Finding a crystal with a given electron affinity among films that contain tellurium

Target: an electron affinity of 4.27 eV, within 0.04 eV, from a pool of 9 films that contain tellurium. Each run covers one candidate, using PBEsol in VASP. Earlier calculations give the band gap of each candidate, listed below.

| candidate | crystal structure | film | band gap (eV) |
|---|---|---|---|
| Cd3Hg3TeSe2S3(10-10) | P31m | 12.8 Å | 0.745 |
| ZnCdTe2(110) | I-42d | 4.5 Å | 2.153 |
| ZnHgTeSe(11-20) | R3m | 4.3 Å | 1.600 |
| Cd2Hg3Te4Se(100) | Imm2 | 9.1 Å | 0.858 |
| Cd4Te2SeS(11-20) | R3m | 8.8 Å | 1.371 |
| Mg4HgTe5(100) | I-4 | 10.2 Å | 1.536 |
| Cd3Te2Se(100) | Imm2 | 9.0 Å | 1.415 |
| GeTe(001) | rock salt | 10.7 Å | 0.503 |
| NaSbTe2(11-20) | R-3m | 4.4 Å | 1.313 |

Guiding the search is a trend seen earlier in films that contain tellurium, whose members with a larger band gap mostly show a smaller electron affinity. For Cd3Hg3TeSe2S3(10-10), the first candidate, the result is 4.79 eV. The value lies above the target. Next is Cd4Te2SeS(11-20), whose band gap of 1.371 eV is larger, and it gives 4.14 eV. A linear estimate based on the last two results gives a band gap of about 1.246 eV. Of the remaining crystals, NaSbTe2(11-20) is closest at 1.313 eV, and its result is 3.12 eV. Against expectation, NaSbTe2(11-20) took the value away from the target. Clearly more than band gap matters here, and the search goes on. Since the result falls short, the next pick has a smaller band gap: Cd2Hg3Te4Se(100) at 0.858 eV, yielding 4.25 eV. This crystal is the one sought, so the search ends after four runs.